Finding the biaxial strain in the (0001) plane that gives YScAlN3 (P3m1) the wanted volume per atom

I ran PBEsol in Quantum ESPRESSO 7.5 to find the biaxial strain in the (0001) plane at which YScAlN3 (P3m1) reaches a volume per atom of 10.90 Å³. The tolerance was 0.03 Å³. Any run would have to use one of -3, -2, -1 and 0 %.

The first run, at −1 %, gives 11.06 Å³.

The current value is too high. The relevant fact here is that stretching a crystal usually gives it more volume. Following it, the next setting is −2 %. That run gives 10.89 Å³. This one is within the tolerance. The search is finished.